**Search among films that contain tin for a set surface energy**

This entry records a search among 10 films that contain tin for one with a surface energy of 2.00 J/m², within 0.04 J/m². Candidates are calculated one after another with rigid-ion Morse, using LAMMPS 22 Jul 2025. Each candidate's mean nearest-neighbour distance is already known from earlier work and is given in the table below.

<table>
<tr><th>candidate</th><th>crystal structure</th><th>film</th><th>mean nearest-neighbour distance (Å)</th></tr>
<tr><td>Mg2SnO4(010)</td><td>Pbam</td><td>14.7 Å</td><td>1.9868</td></tr>
<tr><td>CaSnO3(0001)</td><td>R-3</td><td>15.2 Å</td><td>2.0838</td></tr>
<tr><td>Ge2SnO6(001)</td><td>C2/c</td><td>5.3 Å</td><td>1.7937</td></tr>
<tr><td>Sc2SnO5(001)</td><td>Cmcm</td><td>10.4 Å</td><td>2.0065</td></tr>
<tr><td>Zr2SiSnO8(100)</td><td>I-4m2</td><td>3.4 Å</td><td>1.8349</td></tr>
<tr><td>Sr2SnO4(110)</td><td>Cmce</td><td>5.2 Å</td><td>2.1270</td></tr>
<tr><td>SnSiO4(010)</td><td>Cmmm</td><td>9.7 Å</td><td>1.8338</td></tr>
<tr><td>Ca2SnO4(010)</td><td>Pbam</td><td>9.7 Å</td><td>2.1106</td></tr>
<tr><td>Li2SnO3(100)</td><td>Cmc2_1</td><td>10.1 Å</td><td>1.9156</td></tr>
<tr><td>ZnSn2O5(001)</td><td>Cmcm</td><td>10.3 Å</td><td>1.9535</td></tr>
</table>

For films that contain tin, previous results suggest that the surface energy is mostly lower when the mean nearest-neighbour distance is larger, and the candidates are chosen with this in mind. First, Ca2SnO4(010) is calculated: 1.49 J/m². The value is below the target. The next candidate has a smaller mean nearest-neighbour distance: ZnSn2O5(001), at 1.9535 Å, which gives 1.99 J/m². The search is complete after two runs, as this is the crystal sought.